We used VASP with LDA to work out which share of Pb replaced by Sn gave Pb2TeSe (P4/mmm) a lattice parameter a of 4.3597 Å, allowing 0.0050 Å either way. Only the settings 0, 25, 50, 75 and 100 % are admissible for the calculations.

We started at 25 % and got 4.3767 Å. That was too high, and from one run we could not tell which way to move, so we ran a second one at 75 %. It gave 4.3252 Å. The linear estimate from the last two runs put the target at about 42 %, so we went to 50 %, the nearest available setting. That gave 4.3575 Å. That fell inside the tolerance, and we were done after three runs.